# Search for a given transverse speed of sound among crystals that contain zinc

The aim is to identify, among 12 crystals that contain zinc, a crystal whose transverse speed of sound is 1.62 km/s within 0.06 km/s. Calculations with PET-OMat-S+D3(BJ) in UPET are performed on one candidate at a time.

The mean atomic mass of each candidate is already known and is listed in the following table.

| candidate | structure | mean atomic mass (u) |
|---|---|---|
| Zn3BeSeS3 | R3m | 47.5 |
| ZnCd2Te3 | I-4m2 | 112.2 |
| ZnHg2Te3 | I-4m2 | 141.6 |
| Zn3CdTe2SeS | P3m1 | 84.3 |
| MgZn3Be2Se6 | P31m | 59.4 |
| MgZnCd2Te4 | P3m1 | 103.1 |
| ZnHg2S3 | I-4m2 | 93.8 |
| ZnHg2Se3 | I-4m2 | 117.2 |
| Zn2HgS3 | R3m | 71.3 |
| ZnSe | wurtzite | 72.2 |
| Zn3CdO4 | Pmm2 | 46.6 |
| Mg3ZnO4 | Pm-3m | 25.3 |

Among crystals that contain zinc, previous calculations indicate that a higher mean atomic mass generally accompanies a lower transverse speed of sound. The search is directed accordingly.

The search begins with Zn3CdO4, for which the calculation gives 2.36 km/s. This result is too high, so a crystal with a higher mean atomic mass is taken next: Zn2HgS3, whose mean atomic mass is 71.3 u. It gives 2.17 km/s. Since the value exceeds the target, the search turns to a crystal with a higher mean atomic mass, namely ZnHg2S3 (93.8 u). The result is 1.70 km/s. A linear estimate based on the last two calculations gives a mean atomic mass of approximately 97.6 u. The search continues with MgZnCd2Te4, whose mean atomic mass of 103.1 u is the nearest available, and obtains 1.57 km/s. The value lies within the tolerance of the target, and the crystal sought has been identified after four runs.